BaAl2SnO6 (P4/mmm): adjusting pressure to reach a wanted density

The question is at which pressure the density of BaAl2SnO6 (P4/mmm) reaches 6.3 g/cm³, to within 0.1 g/cm³. We answer it by calculation with PBEsol in VASP 6.6.1. The calculations are limited to a fixed set of settings, namely 0, 4, 8 and 12 GPa, and no values in between are available.

The first run, at 8 GPa, gives 6.6 g/cm³. The value so far is too high. Since pressure raises the density, the next setting should lie on the side this indicates, and so we take 4 GPa, which gives 6.5 g/cm³. The step helped but fell short, so we push on to 0 GPa, which yields 6.3 g/cm³. This result is within the tolerance, so the search is finished.